## GeO2 (rutile): search over biaxial strain in the (100) plane for a target minimum optical phonon frequency

Target for GeO2 (rutile): a minimum optical phonon frequency of 175.5 cm⁻¹, within 1.0 cm⁻¹. I change the biaxial strain in the (100) plane and calculate each setting with PBE in VASP 6.6.1. For this, I am restricted to runs at 0, +0.8, +1.6 and +2.4 %.

The first run, at +0.8 %, gives 160.3 cm⁻¹. That is too low, and one run does not tell me which way to go, so I made a second run at +1.6 %. It gives 167.9 cm⁻¹. Drawing a straight line through the last two points puts the target near +2.40 %. At +2.4 %, the nearest available, the result is 175.4 cm⁻¹. Good enough: the result is within tolerance, and I made three runs in total.

I list every run so far below, in the order in which it was made.

<table>
<tr><th>strain (%)</th><th>min. optical phonon at Γ (cm⁻¹)</th></tr>
<tr><td>0.8</td><td>160.3</td></tr>
<tr><td>1.6</td><td>167.9</td></tr>
<tr><td>2.4</td><td>175.4</td></tr>
</table>